This section searches 16 sulfur vacancies for one whose defect formation energy equals 4.0 eV, allowing a deviation of 0.1 eV. Each candidate is calculated separately in UPET 0.3.1 with PET-OMat-S+D3(BJ).

The following table lists the maximum shift of a host atom of the candidates, taken from earlier calculations.

| candidate | crystal structure | defect | max. shift of a host atom (Å) |
|---|---|---|---|
| GaS | P6_3/mmc | S vacancy, +0.8% biaxial strain in the (0001) plane, cell of 31 atoms | 0.21 |
| SbSI | Pnma | S vacancy, cell of 23 atoms | 0.46 |
| Sn2SeS3 | – | S vacancy, sheet, cell of 35 atoms | 0.64 |
| W2Mo2SeS7 | P3m1 | S vacancy (site 2 of 7), cell of 35 atoms | 0.10 |
| InS | R3m | S vacancy (site 1 of 2), cell of 27 atoms | 0.32 |
| Ga4Te2SeS | P3m1 | S vacancy, cell of 31 atoms | 0.15 |
| Hf2TiS6 | C2/m | S vacancy (next to 2 Hf and 1 Ti), cell of 26 atoms | 0.30 |
| Mo4TeSe4S3 | Pm | S vacancy (site 3 of 3), cell of 23 atoms | 0.08 |
| CsGaS2 | C2/c | S vacancy, cell of 31 atoms | 0.28 |
| SnS2 | CdI2 type | S vacancy, −1.2% biaxial strain in the (0001) plane, cell of 26 atoms | 0.76 |
| W2MoSe2S4 | Cm | S vacancy (site 1 of 4), cell of 26 atoms | 0.08 |
| ZrSiS | P4/nmm | S vacancy, cell of 23 atoms | 0.05 |
| TiS2 | Fd-3m | S vacancy, cell of 23 atoms | 0.35 |
| PtSnS4 | P2/m | S vacancy (next to 1 Pt and 2 Sn), cell of 23 atoms | 0.72 |
| ZnIn2S4 | P6_3mc | S vacancy (next to 3 In and 1 Zn), cell of 41 atoms | 1.40 |
| W4SeS7 | P3m1 | S vacancy (site 5 of 7), cell of 47 atoms | 0.04 |

Earlier results for sulfur vacancies show that those with a larger maximum shift of a host atom mostly have a lower defect formation energy. This tendency guides the choice of candidates here. The search begins with the S vacancy in PtSnS4, for which the calculation gives 2.0 eV. To raise the result, a candidate with a smaller maximum shift of a host atom is selected, namely the S vacancy in ZrSiS (0.05 Å). It yields 4.0 eV. As this value is within the tolerance of the target, the search is concluded, and this crystal is the one sought.